Finding the biaxial strain in the (110) plane that gives TiRh (P4/mmm) the wanted volume per atom

The aim here is to find the biaxial strain in the (110) plane at which TiRh (P4/mmm) has a volume per atom of 14.620 Å³, within 0.020 Å³. The calculations use PBE in VASP. Keep in mind that results exist only at -3, -2, -1 and 0 %.

Starting at 0 %, we get 14.957 Å³.
So far the result is too high. We know that stretching a crystal usually gives it more volume, so the search moves to -1 %. That run gives 14.848 Å³.
A straight line through the last two runs reaches the target at about -3.1 %. The nearest available setting is -3 %, which gives 14.615 Å³.
This is close enough to the target of 14.620 Å³, and the search ends after three runs.